The search ran over 13 crystals that contain lead, looking for a volume per atom of 16.16 Å³ within 1.00 Å³. Candidates were calculated one after another with PET-MAD-S 1.6+D3(BJ) in UPET 0.3.1. For every candidate the mean atomic mass was on hand from the start, listed in the table below.

| candidate | mean atomic mass (u) |
|---|---|
| SrPbF4 (R-3m) | 62 |
| SiSn2PbO8 (Cmmm) | 50 |
| CaPbF4 (P4/nmm) | 54 |
| PbS2 (P4_2/nmc) | 90 |
| SnPb3I8 (P2/m) | 146 |
| SnPbBiP (R3m) | 141 |
| ZnPbSe2 (P3m1) | 108 |
| SrTi2PbO6 (I-42m) | 49 |
| TiSnPb2O6 (P4/mmm) | 68 |
| SnPb3O4 (Pm) | 101 |
| Zn2GePbAs4 (C2) | 89 |
| TiPbCl6 (R3) | 58 |
| SiPbN2 (R3m) | 66 |

Earlier results for crystals that contain lead showed that those with a higher mean atomic mass mostly had a larger volume per atom. We used that to guide the choice.

The search began with SnPb3I8, at 42.21 Å³. It was too high, so we went for a crystal with a lower mean atomic mass. That was SrPbF4, at 62 u, and it came out at 16.64 Å³. So this crystal was the one, and the search ended.